### Search among crystals of space group I-4m2 that contain nitrogen for a target band gap

A search was made among 8 crystals of space group I-4m2 that contain nitrogen for a band gap of 0.5 eV, within 0.1 eV, with each candidate calculated in turn using PBE0 in VASP 6.6.1. The calculations used structures that had previously been relaxed with r2SCAN. The following table gives the mean atomic mass of each candidate, which was known before the search began.

```
candidate,mean atomic mass (u)
Ga3B2N5,30
Sc3Si2N3O4,25
In3P2N,70
AlGa2N3,35
Y2ScInN4,49
ScAl2InN4,34
In5As4N,89
Lu2ScInN4,71
```

Among crystals of space group I-4m2 that contain nitrogen, a higher mean atomic mass had been found mostly to go with a smaller band gap in earlier results. The search made use of this trend.

1. Lu2ScInN4 was calculated first, and its band gap was found to be 2.5 eV.
2. The value lay above the target, so the search moved to a higher mean atomic mass. For In5As4N, with 89 u, the calculation gave 0.5 eV.

With this result the search was complete, as the crystal met the target.